**Locating the strain along [100] under uniaxial stress at which LaPd2Ge2 (I4/mmm) attains a prescribed density**

We ask what strain along [100] under uniaxial stress brings the density of LaPd2Ge2 (I4/mmm) to 8.412 g/cm³, allowing a deviation of 0.005 g/cm³. The answer is sought through calculations with r2SCAN in VASP 6.6.1. Runs are possible at no settings other than 0, +1, +2 and +3 %, so the question can be answered only to within the spacing of this set.

The first run, at +3 %, gives 8.374 g/cm³. It is known that stretching a crystal usually lowers its density. With the current value too low, this fixes the side on which the search must continue, and the run with +2 % returned 8.409 g/cm³. With this value inside the tolerance, the search comes to an end.